We look for the share of Sr replaced by Ba that brings the shear modulus of Sr2BrN (R-3m) to 28.86 GPa, within 0.60 GPa, calculating each setting with PET-OMAD-S in UPET 0.3.1. We can only run the calculations at 0, 25, 50, 75 and 100 %.

Run one is at 25 %. It gives 25.66 GPa. This falls short of the target. A second run at 75 % shows how the value responds, giving 20.38 GPa.

This moved away from the target. We switch to the other side and run at 0 %, which gives 29.02 GPa. With 29.02 GPa at 0 %, the target is met. In total we needed three runs. The runs, interpolated, would give exactly 28.86 GPa at about 1.2 %.